Exercise: at which biaxial strain in the (100) plane does the band gap of BC2N (Pmm2) reach 1.82 eV, within 0.01 eV? We answer this with PBE calculations in PySCF 2.15.1. Consider only -2.25, -1.5, -0.75 and 0 %, since runs at any other setting are not possible here.

The run at −1.5 % returns 1.79 eV. This is too low. One run does not show which direction raises the value, so a second run is made at −2.25 %. It gives 1.82 eV. This lies within the tolerance, and the search ends.